Searching crystals that contain titanium for a given band gap

Here the task is to find, among 9 crystals that contain titanium, a crystal whose band gap is 3.307 eV, with a tolerance of 0.080 eV. Each candidate is calculated separately with LDA, running PySCF 2.15.1. The geometries used here come from an earlier relaxation with PBEsol, which is a different method.

What I have to start with is the mean atomic mass of each candidate, listed below.

```
candidate         structure  mean atomic mass (u)
TiGe               P6_3/mmc                    60
TiGe            zinc blende                    60
SrTiO3     cubic perovskite                    37
TiVCrN3                P3m1                    32
Ti2N2O               Cmc2_1                    28
Ti3Ga              P6_3/mmc                    53
TiO2                 P3_221                    27
BaTiSO2                Pmm2                    50
K2TiCl6               Fm-3m                    38
```

Earlier results for crystals that contain titanium show that those with a higher mean atomic mass mostly have a smaller band gap. I use this to guide my choice.

The first candidate is BaTiSO2. It gives 1.330 eV.

The value falls short, so I look for a lower mean atomic mass and pick Ti2N2O, at 28 u. Its result is 2.000 eV.

That is too low, so I turn to a crystal with a lower mean atomic mass: TiO2, at 27 u. It gives 3.270 eV.

That is within the tolerance, so this is the crystal I was looking for.